**P3N5 (Imm2) and biaxial strain in the (001) plane: a step-by-step search for a wanted mean nearest-neighbour distance**

This search asks which biaxial strain in the (001) plane gives P3N5 (Imm2) a mean nearest-neighbour distance of 1.652 Å, with a tolerance of 0.001 Å. The answer comes from a series of calculations with rSCAN in VASP 6.6.1. Only -3.6, -2.4, -1.2 and 0 % are available as settings for the runs, and any answer must be chosen from among them.

The first run is made at 0 % and gives a value of 1.656 Å.
With a value that is too high, we can use what physics tells us to pick the next setting. In this case stretching a crystal usually moves its atoms apart, which points toward -1.2 %, and that setting gives 1.654 Å.
If we draw a straight line through the two most recent results, it meets the target near -2.4 %. We therefore run at -2.4 %, the closest available setting, and get 1.652 Å.
This is close enough to 1.652 Å to count as a match, so no further runs are needed. In total we made three runs.